Tuning the band gap of TiGeO4 (Pmmm) by strain along [100] under uniaxial stress

We search for the strain along [100] under uniaxial stress that brings the band gap of TiGeO4 (Pmmm) to 3.327 eV within 0.010 eV, using GLLB-SC in GPAW. A relaxation with PBE precedes these calculations and fixes the structures. Runs are available at -2, -1, 0, +1 and +2 % and at no other setting.

At 0 %, the first calculation yields 3.189 eV. The result is too low. One point does not fix the direction, so we test +1 %, which yields 3.110 eV. Drawing a straight line through the last two results places the target near -1.7 %. We take -2 %, the nearest setting we can use, and obtain 3.332 eV. With this the search reaches 3.327 eV within the tolerance and stops.